My aim was to find the strain along [0001] under uniaxial stress for which the mean nearest-neighbour distance of Si3Ge3N8 (P-6) comes to 1.787 Å with an accuracy of 0.001 Å. I did this with PBE in GPAW. My calculations are limited to the settings -2, -1, 0, +1 and +2 %.

For a starting point I chose 0 %. This gave 1.781 Å. Because stretching a crystal usually moves its atoms apart, and my value was too low, I tried +2 % next and obtained 1.787 Å. Since this lies within the tolerance, I took it as the final result and stopped.